Using MACE-MPA-0 in MACE, we searched for the biaxial strain in the (111) plane at which the density of LaFe4Sb12 (Im-3) equalled 7.78 g/cm³ within 0.01 g/cm³. The available settings were 0, +0.75, +1.5 and +2.25 %, and no calculations were made between or beyond them.

At +1.5 %, the first calculation gave 7.80 g/cm³. The result so far was too high. Since stretching a crystal usually lowers its density, the next run used +2.25 %, which gave 7.74 g/cm³. The search stopped at the neighbouring settings +1.5 % and +2.25 %. Their results enclosed the target of 7.78 g/cm³, yet neither came within the tolerance. Of the two, +1.5 % came closer, giving 7.80 g/cm³. Interpolating in a straight line gave an estimate of about +1.75 %.